Finding the strain along [001] under uniaxial stress that gives TiNbO4 (P4/mmm) the wanted volume per atom

This search concerns TiNbO4 (P4/mmm). We want the strain along [001] under uniaxial stress at which its volume per atom is 9.601 Å³, within 0.010 Å³. All runs use PBEsol in VASP 6.6.1. Pick the setting from this list: -0.8, 0, +0.8 and +1.6 %. Other values cannot be run.

We start at 0 %. The result is 9.632 Å³.

The current value is too high. Because stretching a crystal usually gives it more volume, the next setting is −0.8 %. This run gives 9.582 Å³. Settings −0.8 % and 0 % sit next to each other. The target 9.601 Å³ falls between their results. Neither is close enough. The nearer one is −0.8 %, with 9.582 Å³. Drawing a line between them, we reach the target at about −0.50 %.